# Finding the shear strain between [001] and [100] that gives Cd2TeSe (Pmn2_1) a chosen mean nearest-neighbour distance

This section looks for the shear strain between [001] and [100] that gives Cd2TeSe (Pmn2_1) a mean nearest-neighbour distance of 2.6683 Å, allowing a tolerance of 0.0004 Å. The calculations were carried out with Stillinger-Weber in LAMMPS. For this part of the report, the only settings that could be modelled were 0, +2.25, +4.5 and +6.75 %.

At +4.5 %, the first calculation gives 2.6636 Å. This is too low, and one run does not show which way to go, so a second run was made at +6.75 %. It gives 2.6603 Å. The last two runs, joined by a straight line, point to about +1.3 %. At +2.25 %, the closest setting to that, the value is 2.6668 Å. Since the last step did not go far enough, the next run was at 0 %, further on. The result is 2.6685 Å. This is within the tolerance, so the search ended here. An interpolation between the runs suggests that exactly 2.6683 Å corresponds to about +0.26 %.